# Finding a target ionisation energy among films with (010) faces

Among 11 films with (010) faces, one with an ionisation energy of 4.540 eV, within 0.100 eV, is sought. Calculations use PBE in GPAW, for one candidate at a time. All structures were first relaxed with PBEsol. The calculations here used those structures.

Earlier calculations give the band gap of each candidate. The table lists these values.

```
candidate        crystal structure              film  band gap (eV)
PbF2(010)                     Pnma             5.8 Å           4.33
TiO2(010)                     Pnma             7.5 Å           3.38
PbCl2(010)                    Pnma             9.0 Å           3.53
LiC(010)                      Immm            12.0 Å           2.88
Si2N2O(010)                 Cmc2_1            11.0 Å           3.26
SiGeO4(010)                   Cmmm            15.3 Å           2.32
Zn5SeS4(010)                    Cm             3.8 Å           3.03
SrSnO2(010)                 P2_1/m             8.9 Å           2.00
AlGaInP3(010)                   Cm             3.9 Å           1.98
Si5Sn(010)                    Imm2  17.8 Å, H-capped           0.51
Mg2Zn2Te3S(010)                 Cm             4.3 Å           3.00
```

Earlier work on films with (010) faces shows a trend. A larger band gap mostly comes with a higher ionisation energy. The next candidate is chosen with this in mind.

1. For Mg2Zn2Te3S(010), the first candidate, the ionisation energy is 5.798 eV.
2. The value exceeds the target. A smaller band gap is called for. AlGaInP3(010) has 1.98 eV and gives 5.665 eV.
3. The result is too high. We turn to a smaller band gap and choose Si5Sn(010) (0.51 eV). It yields 4.287 eV.

The search ended without a match. The results so far and the search rule place the wanted crystal at a band gap between 0.51 eV and 1.98 eV. No untried candidate falls in that range. The closest result was that of Si5Sn(010), at 4.287 eV.